This section searches 14 point defects in crystals that contain arsenic for a defect formation energy of 0.6 eV, with a tolerance of 0.1 eV. We compute the defect formation energy of one candidate after another with PET-OMat-S+D3(BJ) in UPET.

For each candidate, the maximum shift of a host atom is already known from previous calculations. The table collects these values.

```
candidate,crystal structure,defect,max. shift of a host atom (Å)
Li4Zn4As3P,P-43m,"Zn vacancy, cell of 23 atoms",0.126
Al2In2AsP3,Cm,"P vacancy (next to 1 Al and 3 In), +0.5% biaxial strain in the (001) plane, cell of 47 atoms",0.332
AlGa3AsP3,R3m,"As vacancy, cell of 31 atoms",0.228
AlGaInAs3,Cm,"Al vacancy (site 2 of 2), cell of 23 atoms",0.598
K4ZnAs2,R-3m,"K vacancy (9-fold site), cell of 27 atoms",0.286
Ga2AsP,P-4m2,"P-on-As antisite, cell of 32 atoms",0.072
InAs,wurtzite,"In vacancy, cell of 35 atoms",0.444
LiMgAs,half-Heusler,"Li-on-Mg antisite, cell of 48 atoms",0.100
GaIn2Sb2As,Pm,"In-on-As antisite (next to 2 Ga and 2 In), cell of 24 atoms",0.184
In5SbAsP3,R3m,"As-on-P antisite (site 2 of 3), cell of 30 atoms",0.065
AgHgAsS3,Cc,"Ag vacancy, cell of 35 atoms",0.190
Sb4AsTe4Br,–,"Te vacancy (site 2 of 4), sheet, cell of 19 atoms",1.143
Al3Ga2InAs6,Pm,"As vacancy (site 5 of 6), cell of 23 atoms",0.534
In4AsP3,P-43m,"In-on-As antisite, cell of 32 atoms",0.125
```

Among point defects in crystals that contain arsenic, a larger maximum shift of a host atom mostly goes with a higher defect formation energy, as earlier results show. The search uses this relation to choose its candidates.

The first candidate is the Al vacancy in AlGaInAs3, and its defect formation energy comes out as 3.2 eV. This result is too high, so we turn to a crystal with a smaller maximum shift of a host atom: the As-on-P antisite in In5SbAsP3, whose maximum shift of a host atom is 0.065 Å. It gives 0.0 eV. The last two results, joined by a straight line, point to a maximum shift of a host atom of about 0.165 Å. Of the candidates left, the In-on-As antisite in GaIn2Sb2As (0.184 Å) comes closest, and its calculation returns 1.4 eV. From a linear estimate through the last two points, the target requires a maximum shift of a host atom near 0.116 Å. The nearest remaining candidate is the In-on-As antisite in In4AsP3, at 0.125 Å, which gives 2.4 eV. Against the rule of thumb, the result for the In-on-As antisite in In4AsP3 moves away from the target. The maximum shift of a host atom is thus only part of the picture, and we go on. Since the result exceeds the target, the next candidate has a smaller maximum shift of a host atom. We take the P-on-As antisite in Ga2AsP (0.072 Å) and find -0.2 eV. The value lies below the target. We therefore choose the Li-on-Mg antisite in LiMgAs, with a larger maximum shift of a host atom of 0.100 Å, and obtain 0.5 eV. This is the crystal the search looks for, and the search ends after six runs.